To find the share of Cs replaced by Rb at which the lattice parameter a of Cs2IBr (P4/mmm) comes to 4.2599 Å, give or take 0.0080 Å, I did a series of PBEsol runs in VASP. Runs are possible at 0, 25, 50, 75 and 100 % and at no other settings.

First run: 25 %, result 4.3425 Å. Too high so far. With only one point the direction is unclear, so the second run is at 50 %, giving 4.3084 Å. Drawing a straight line through the last two results puts the target near 86 %. So next is 75 %, giving 4.2629 Å. That is within the tolerance, so the search ends here.

All runs mentioned so far, in the order I made them:

```
share replaced (%),a (Å)
25,4.3425
50,4.3084
75,4.2629
```